# Finding the share of Au replaced by Co that gives Au (fcc) a chosen volume per atom

This section looks for the share of Au replaced by Co that gives Au (fcc) a volume per atom of 16.9 Å³, allowing a tolerance of 0.3 Å³. The calculations were carried out with EAM in LAMMPS 22 Jul 2025. In practice, runs were possible at the following settings and no others: 0, 50, 75 and 100 %.

The search began with a run at 50 %, giving 14.0 Å³. This is too low. One result is not enough to tell which way to move, so a second run was done at 0 %, and it gives 17.0 Å³. This is within the tolerance, so the search ended here.